### Which of the crystals that contain manganese meets the mean nearest-neighbour distance requirement

Among 16 crystals that contain manganese, we look for one whose mean nearest-neighbour distance equals 2.5808 Å within 0.0300 Å. MACE 0.3.16 calculates the mean nearest-neighbour distance at the MACE-MPA-0 level for one candidate at a time.

The following table gives the mean atomic mass of every candidate.

| candidate | structure | mean atomic mass (u) |
|---|---|---|
| MnFeNi6 | Pmm2 | 57.87 |
| MnCo5Pt2 | I4/mmm | 92.47 |
| MnNiO2 | Fd-3m | 36.41 |
| Li2Mn3NiO8 | R-3m | 26.10 |
| Mn2Si5 | P4/mmm | 35.76 |
| Mn3Fe5 | Cmm2 | 55.50 |
| Mn3FeSi4 | R3 | 41.62 |
| Mn2Co3Pt3 | P-4m2 | 108.99 |
| Mn3Pt3SbP2 | P-6 | 103.75 |
| MnCoSn2 | P2/m | 87.82 |
| MnFeC2O6 | R-3 | 23.08 |
| MnZnSe2 | P3m1 | 69.56 |
| Mn3Co5 | P3m1 | 57.43 |
| Mn6GePbC2 | P4/mmm | 63.35 |
| Zr2Mn3Fe3N2 | P-4m2 | 54.28 |
| MnFeNi3Pd3 | P2/m | 75.77 |

Within crystals that contain manganese, a higher mean atomic mass mostly means a larger mean nearest-neighbour distance, as earlier results show. This trend steers the selection.

Starting with MnNiO2, we obtain 2.1799 Å. That is too low, so the next candidate has a higher mean atomic mass: MnZnSe2, at 69.56 u. It gives 2.5126 Å. A linear estimate places the target at about 76.36 u in mean atomic mass, so we run MnFeNi3Pd3, whose mean atomic mass of 75.77 u is nearest. The result is 2.6000 Å. The result lies within the tolerance, so this is the crystal we look for, found after three runs.